Which biaxial strain in its plane gives CdIBr (single layer) a band gap of 2.792 eV within 0.002 eV? Runs with revPBE in FLEUR MaX-R8.1 answer this. Structures were relaxed beforehand with PBEsol. Runs are possible only at -0.8, 0, +0.8 and +1.6 %.

Starting at 0 %, the result is 2.761 eV. The value is too low, and the direction is not yet known. A second run at +0.8 % gives 2.786 eV. Correct direction but too small a step. Run at +1.6 % gives 2.791 eV. That matches 2.792 eV within tolerance, and the search stops here, after three runs.

Runs in chronological order:

```
strain (%)  band gap (eV)
0                   2.761
0.8                 2.786
1.6                 2.791
```